## Locating a crystal with a specified band gap among crystals that contain aluminium

Target: a band gap of 1.708 eV, within 0.100 eV, among 11 crystals that contain aluminium. Candidates are calculated sequentially with rev-vdW-DF2 in CP2K 2026.2.

Each candidate's mean nearest-neighbour distance has already been calculated. The values are summarised in the table below.

| candidate | structure | mean nearest-neighbour distance (Å) |
|---|---|---|
| Al6Se5S | Cm | 2.4385 |
| AlN | rock salt | 2.0330 |
| CaAl2 | cubic Laves | 2.9926 |
| Al2Ru3Mo3 | R32 | 2.5097 |
| SrAlGe | P-6m2 | 2.8135 |
| AlGaInP3 | P3m1 | 2.4091 |
| AlBN2 | P-4m2 | 1.7023 |
| AlP | zinc blende | 2.3814 |
| AlW2 | Fmmm | 2.6937 |
| TiAl3 | I4/mmm | 2.7159 |
| ZnAl2Se4 | I-4 | 2.4334 |

For crystals that contain aluminium, earlier calculations indicate that a smaller band gap mostly accompanies a larger mean nearest-neighbour distance. The candidates are ranked accordingly. First, SrAlGe is calculated, giving 0.000 eV. Too low. The next choice is AlGaInP3, whose mean nearest-neighbour distance of 2.4091 Å is smaller, and it yields 0.897 eV. Drawing a straight line through the two most recent results points to a mean nearest-neighbour distance near 2.0435 Å. We therefore try AlN (2.0330 Å) and obtain 4.444 eV. The last two results, joined by a straight line, indicate a mean nearest-neighbour distance of around 2.3231 Å. The closest candidate still available is AlP (2.3814 Å). Its result is 1.696 eV. This is the crystal the search was looking for, so it ends here.